Band gap across crystals that contain cadmium: finding a suitable candidate

This search covers 16 crystals that contain cadmium. The goal is a band gap of 0.64 eV within 0.09 eV, and candidates are calculated one after another using PBEsol in SIESTA. The structures used here were first relaxed with PBE. The tabulated values were then calculated on those fixed structures. The candidates and their known mean atomic mass are listed below.

| candidate | structure | mean atomic mass (u) |
|---|---|---|
| MgZnCd2Se4 | Pm | 78.8 |
| MnCdSe2 | I4_1/amd | 81.3 |
| MnCdPI | P3m1 | 81.3 |
| ZnCd2CuO4 | P3m1 | 52.2 |
| MgCdSn2PbS5 | Amm2 | 74.2 |
| ZnCdSeS | P3m1 | 72.2 |
| Sc2Zn2CdO6 | R3m | 39.0 |
| LiBe2CdGe | P4/nmm | 42.0 |
| Mg8ZnCdO10 | R-3m | 26.6 |
| Mg2CdO3 | Immm | 34.8 |
| Zr4AlCdC2 | P-6m2 | 66.0 |
| CaZnCd2O4 | P3m1 | 49.3 |
| Tl2Cd2CuO6 | I4/mmm | 72.1 |
| Mg8ZnCdO10 | C2/m | 26.6 |
| MgZn4CdO6 | P3m1 | 41.2 |
| MgCdSe2 | P6_3mc | 73.7 |

Among crystals that contain cadmium, a higher mean atomic mass has mostly gone with a smaller band gap in earlier results, and this guides which candidate to try next.

We start with Zr4AlCdC2. It gives 0.00 eV. To bring the value up toward the target, we try a lower mean atomic mass. ZnCd2CuO4, at 52.2 u, gives 0.00 eV. The result falls short, so we pick Sc2Zn2CdO6, with a lower mean atomic mass of 39.0 u. Its result is 1.31 eV. A straight line through the last two results suggests a mean atomic mass near 45.8 u. CaZnCd2O4, at 49.3 u, is the nearest remaining candidate and yields 0.58 eV. That result is within the tolerance, so this crystal is the one sought.